### Finding the thickness of a film with (11-20) faces that gives WN (WC type) a desired mean nearest-neighbour distance

For WN (WC type), the thickness of a film with (11-20) faces is sought at which its mean nearest-neighbour distance comes to 2.0949 Å, within 0.0030 Å, by means of PBEsol calculations performed with VASP 6.6.1. Calculations are available only at 5.7, 8.5, 11.4 and 14.2 Å, so the answer can be given only in terms of these settings.

A first calculation at 11.4 Å gives a value of 2.1350 Å. With the value too high and only one point available, it is unclear which way the setting should move, so a further run is made at 5.7 Å, where the result is 2.0929 Å. The result is thus within the tolerance, which concludes the search after two runs.